For TaWS4 (Cm), the strain along [100] under uniaxial stress is sought at which the density comes to 7.38 g/cm³, with a tolerance of 0.01 g/cm³. The runs are PBE+D3(BJ) calculations performed in VASP. Runs can be performed at 0, +1.2, +2.4 and +3.6 % and at no other settings.

The search begins at 0 %, where the value is 7.61 g/cm³.

The current value is too high. It is known that stretching a crystal usually lowers its density. The search therefore moves to +2.4 %, which yields 7.45 g/cm³.

From a linear estimate based on the last two runs, the target lies at about +3.5 %. The next run is therefore made at +3.6 %, the nearest available setting, and gives 7.38 g/cm³.

The result is within the tolerance, so the search is complete after three runs.